The aim is to find the biaxial strain in the (111) plane at which HgSe (zinc blende) reaches a volume per atom of 28.7 Å³, to within 0.1 Å³. We use PBEsol calculations, run in GPAW. The workflow supports runs at -2.4, -1.2, 0, +1.2 and +2.4 % and at no other settings.

The first run, at 0 %, gives 29.0 Å³.

The value so far is too high. Since stretching a crystal usually gives it more volume, the next setting to try is -2.4 %, which gave 28.3 Å³.

A straight line through the last two runs reaches the target at about -1.0 %. The nearest available setting is -1.2 %, which gives 28.7 Å³.

This meets the target of 28.7 Å³ within the tolerance, so no further runs are needed.